The goal was to identify which of 15 point defects in crystals that contain arsenic has a change in volume per atom of 1.741 % to within 0.100 %. For this purpose, the change in volume per atom was calculated with rev-vdW-DF2 in CP2K, one candidate after another.

Earlier calculations provide the distance to the site's neighbours for each candidate, and these values are collected in the following table.

| candidate | crystal structure | defect | mean distance to neighbours (Å) |
|---|---|---|---|
| Al3In2As5 | Imm2 | Sn-doped, cell of 30 atoms | 2.7136 |
| AlAs | zinc blende | Cl-doped, cell of 54 atoms | 2.6609 |
| Al2AsP | P-4m2 | Se-doped, cell of 32 atoms | 2.5609 |
| Al2Ga2Sb2AsP | Pm | 12.5% Si | 2.5452 |
| VCrAs2 | Pmc2_1 | 25% P | 2.5395 |
| WAsI | Pm | 25% Nb | 2.8621 |
| AlGaInAs3 | Imm2 | 16.7% Se | 2.6765 |
| Nb2AsP | Imm2 | 11.1% Si | 2.6030 |
| SrAl2InAs | P3m1 | Sb-doped, cell of 30 atoms | 2.8921 |
| InAs | zinc blende | 6.25% Pb | 2.8166 |
| CdGeAs2 | I-42d | S-doped, cell of 32 atoms | 2.5933 |
| Al4BSbAs4 | Cm | Pb-doped, cell of 30 atoms | 2.8060 |
| Cu3AsSe4 | I-42m | Bi-doped, cell of 32 atoms | 2.7709 |
| Ca3Ag3SbAs2 | P-62m | Au-doped, cell of 54 atoms | 3.1936 |
| GaAs | zinc blende | 12.5% Si | 2.4044 |

Since earlier results for point defects in crystals that contain arsenic show that a larger change in volume per atom is mostly found where the distance to the site's neighbours is larger, the search was directed accordingly. The search started with Se-doped Al2AsP, whose change in volume per atom comes out as -0.297 %. As the value lies below the target, the search continued with Pb-doped Al4BSbAs4, which has a larger distance to the site's neighbours of 2.8060 Å and gives 2.403 %. A straight line through the last two results puts the target at a distance to the site's neighbours of about 2.7459 Å. Of the candidates left, Bi-doped Cu3AsSe4 comes nearest, with 2.7709 Å. It gives 2.081 %. As the value lies above the target, the search continued with Sn-doped Al3In2As5, which has a smaller distance to the site's neighbours of 2.7136 Å and gives 1.793 %. Its value matches the target of 1.741 % within the tolerance, so this is the crystal that was sought.